Crystals of space group I-4m2 that contain carbon with a desired Young's modulus

Among 12 crystals of space group I-4m2 that contain carbon, we seek one with a Young's modulus of 170.50 GPa ± 9.00 GPa, computing candidates in turn with PET-OMat-S using UPET 0.3.1. Each candidate's mean nearest-neighbour distance, taken from earlier calculations, is listed in the table.

```
candidate,mean nearest-neighbour distance (Å)
Si6PbC7,1.9278
VMnC,1.9302
Ti4CS,2.1510
Si4GeC5,1.9059
HfSi2C3,1.9606
Si3GePb4C8,2.0253
Si4Ge2SnC3,2.0837
CrMoC,1.9728
NbMnC,2.0301
Ge2Sn3C,2.4879
Si4SnC5,1.9322
Si4PbC5,1.9426
```

Among crystals of space group I-4m2 that contain carbon, a larger mean nearest-neighbour distance has mostly gone with a lower Young's modulus in earlier results, and this guides the search.

1. The calculation begins with Si4PbC5 and yields 337.38 GPa.
2. To lower the result, the next candidate has a larger mean nearest-neighbour distance: Si4Ge2SnC3 at 2.0837 Å, yielding 166.42 GPa.

The search stops here: this is the crystal sought.